# The maximum zone-centre phonon frequency without LO shift of LaAlO3 (cubic perovskite) as a function of shear strain between [001] and [110]

Using WC in SIESTA, we looked for the shear strain between [001] and [110] at which the maximum zone-centre phonon frequency without LO shift of LaAlO3 (cubic perovskite) comes to 697.5 cm⁻¹, allowing a deviation of 0.6 cm⁻¹. Calculations are available only at 0, +1.12, +2.25 and +3.38 %, so the answer is limited to these settings.

We started at 0 %, which gives 689.7 cm⁻¹. With the first run at an extreme setting giving too low a value, there was only one way to go, and +1.12 % was run next, giving 693.6 cm⁻¹.

A straight line through the last two runs reaches the target at about +2.2 %. The nearest available setting is +2.25 %, which gives 697.8 cm⁻¹. The result falls within the tolerance, so no further runs are needed. In total the search took three runs.